This search looks for a crystal with a density of 4.395 g/cm³, within 0.200 g/cm³, among 11 crystals that contain gallium. Each candidate in turn gets an SCAN calculation in VASP. The following table gives the mean atomic mass of the candidates, known before the search.

| candidate | structure | mean atomic mass (u) |
|---|---|---|
| GaB2PN2 | P3m1 | 25.06 |
| Nb3Ga | Pm-3n | 87.11 |
| GaAlN2 | P4/mmm | 31.18 |
| GaInN2 | P-6m2 | 53.14 |
| AlGaInN3 | Cm | 42.26 |
| YScGa2N4 | I-4 | 41.17 |
| GaPb3 | P6_3/mmc | 172.83 |
| GaIn2Sb3 | I-4m2 | 110.77 |
| GaAl3N4 | P-4m2 | 25.84 |
| GaCuO2 | R-3m | 41.32 |
| AlGa2In3Sb6 | P31m | 103.45 |

For crystals that contain gallium, earlier results indicate that the mean atomic mass and the density mostly rise together. The search therefore picks candidates by their mean atomic mass.

The search begins with GaCuO2. Its density comes out at 6.284 g/cm³.

To bring the result down toward the target, we choose a lower mean atomic mass: GaB2PN2 with 25.06 u, giving 4.280 g/cm³.

With this result, the crystal matches the target, and the search finishes.